To find the biaxial strain in the (001) plane at which Ti3Al2Cu (P2/m) has a density of 4.340 g/cm³ (within 0.008 g/cm³), I ran a series of EAM calculations with LAMMPS 22 Jul 2025. Runs are only possible at -1, 0, +1 and +2 %, so the answer has to come from one of those settings.

Starting at 0 %, the calculation yields 4.395 g/cm³.

The value so far is too high, and since stretching a crystal usually lowers its density, the next setting to try is +2 %, which gives 4.289 g/cm³.

A straight line through the last two runs reaches the target at about +1.0 %. The nearest available setting is +1 %, which gives 4.341 g/cm³.

That meets the target within the tolerance, so we can stop here.

Putting the runs together in the order they were made gives the following table.

```
strain (%),density (g/cm³)
0,4.395
2,4.289
1,4.341
```